This section finds the biaxial strain in the (001) plane at which Pt2Si (I4/mmm) has a Fermi velocity of 10.44 ×10⁵ m/s, within 0.06 ×10⁵ m/s. The runs use PBE in CP2K. Values can be obtained at -1, -0.5, 0, +0.5 and +1 %, but not in between.

The first run, at 0 %, gives 10.14 ×10⁵ m/s. This is below the target. A second run, at +0.5 %, is needed to find the direction. It gives 9.53 ×10⁵ m/s. The result is further from the target than before. The search turns to -1 %, on the other side. It gives 10.61 ×10⁵ m/s. The results at -1 % and 0 % enclose the target. The next run is at -0.5 %, which lies between them. It gives 10.47 ×10⁵ m/s. At -0.5 %, the value is 10.47 ×10⁵ m/s. This meets the target.

Every run described so far appears in the table below, in the order in which it was done.

| strain (%) | mean Fermi velocity (×10⁵ m/s) |
|---|---|
| 0 | 10.14 |
| 0.5 | 9.53 |
| -1 | 10.61 |
| -0.5 | 10.47 |